The question is which of 10 crystals that contain scandium has a volume per atom of 14.04 Å³, within 0.20 Å³. We calculate the volume per atom with SevenNet-0 in SevenNet 0.13.0, one candidate at a time. What we already know for every candidate is the mean atomic mass, listed here.

<table>
<tr><th>candidate</th><th>mean atomic mass (u)</th></tr>
<tr><td>Sc3NiC4 (Immm)</td><td>30</td></tr>
<tr><td>ScIn3O6 (R-3)</td><td>49</td></tr>
<tr><td>ScPt3 (Cu3Au type)</td><td>158</td></tr>
<tr><td>ScAl2GaAs4 (P4/mmm)</td><td>59</td></tr>
<tr><td>KScCuO3 (Imm2)</td><td>33</td></tr>
<tr><td>ScTaC2 (Pmmn)</td><td>62</td></tr>
<tr><td>ScCo2 (cubic Laves)</td><td>54</td></tr>
<tr><td>YSc2B2N5 (Immm)</td><td>27</td></tr>
<tr><td>Sc2AlGaInN5 (Cm)</td><td>37</td></tr>
<tr><td>ScTiCo4 (F-43m)</td><td>55</td></tr>
</table>

The choice is guided by earlier results for crystals that contain scandium, in which a higher mean atomic mass mostly came with a larger volume per atom.

For the first run we take Sc2AlGaInN5 and get 11.05 Å³. The result is below the target, so we pick a crystal with a higher mean atomic mass, namely ScTaC2 at 62 u, and get 11.99 Å³. The value is below the target, so we move to ScPt3, with its higher mean atomic mass of 158 u. It gives 16.10 Å³. Think of it as an interval on the number line, from 62 u to 158 u. That's where the mean atomic mass ought to be, given the results and the rule behind the search. Every untried candidate lies outside it. The nearest point we actually reached is ScTaC2, at 11.99 Å³, so the search ends there.